Search over strain along [1-100] under uniaxial stress for the volume per atom of Sc2Ge2Te5 (P-3m1)

Target: volume per atom of Sc2Ge2Te5 (P-3m1) at 29.761 Å³ ± 0.020 Å³. Variable: strain along [1-100] under uniaxial stress. Method rVV10, program unnamed. Runs are available only at 0, +1, +2 and +3 %.

Start at +1 %. Result: 29.907 Å³. The result is too high, and stretching a crystal usually gives it more volume. That points to 0 %, which was run next and gives 29.758 Å³. This is within the tolerance around the target of 29.761 Å³, so the search ends here after two runs. For reference: 29.761 Å³ exactly at about +0.02 % (interpolated).